I want to find the biaxial strain in the (010) plane at which the mean nearest-neighbour distance of W3MoO12 (Pmmm) reaches 1.911 Å, within 0.001 Å, using PBEsol calculations in VASP 6.6.1. I can only run the calculations at -1.6, -0.8, 0, +0.8 and +1.6 %.

I started at 0 % and got 1.900 Å. So far the result is too low. I know that stretching a crystal usually moves its atoms apart, so the next setting to try was +1.6 %. It gave 1.911 Å. This is within tolerance, so the search ends after two runs.